For TaNbVN3 (P3m1), the pressure giving a change in volume per atom of -0.826 % within 0.100 % is sought through SevenNet-l3i5 calculations in SevenNet. The accessible settings are limited to 2, 4, 6 and 8 GPa.

At 4 GPa, the initial calculation yields -1.527 %. The value falls short of the target. Since a single run gives no direction, we try 6 GPa next, obtaining -2.210 %. Linear estimation from the last two points suggests about 1.9 GPa, so 2 GPa is run next, yielding -0.801 %. The result agrees with the target of -0.826 % within the tolerance, and the search is complete.

For reference, each run is given below in chronological order.

```
pressure (GPa)  change in volume (%)
4                             -1.527
6                             -2.210
2                             -0.801
```